Among 14 crystals that contain cerium, a crystal with an elastic constant C11 of 74 GPa, within 7 GPa, is sought. Calculations with SevenNet-0 in SevenNet 0.13.0 are carried out for one candidate after another. The following table lists the candidates together with their formation energy, taken from earlier calculations.

```
candidate           formation energy (eV/atom)
Ce2GdO3 (P-3m1)                         -2.908
CeLuSn6 (P4/mmm)                        -0.449
CeNiAs (P6_3/mmc)                       -1.057
Ce2YScO6 (P3m1)                         -3.369
LaCeCd3Pb3 (P-4m2)                      -0.351
SrCeO3 (P3m1)                           -3.146
LaCe2O3 (P-3m1)                         -2.900
Ce2TeS2 (P-3m1)                         -1.849
CeCdCuO4 (I4mm)                         -1.822
Ce2YO3 (P-3m1)                          -2.905
Ce2ZrS6 (P-3m1)                         -1.640
CeZnCuO4 (I4mm)                         -1.870
Ce2InO2 (I4/mmm)                        -2.450
Ce2AsO2 (I4/mmm)                        -2.716
```

For crystals that contain cerium, earlier results indicate that the elastic constant C11 mostly falls as the formation energy rises. Candidates were therefore chosen on this basis. Ce2YO3 is calculated first. An elastic constant C11 of 242 GPa is obtained. With the result too high, LaCeCd3Pb3 is taken next, as its formation energy of -0.351 eV/atom is higher. It gives 66 GPa. A straight line through the last two results puts the target at a formation energy of about -0.467 eV/atom. Of the remaining candidates, CeLuSn6 comes closest with -0.449 eV/atom, and it gives 73 GPa. The target of 74 GPa is matched within the tolerance by this crystal, and the search was closed after three runs.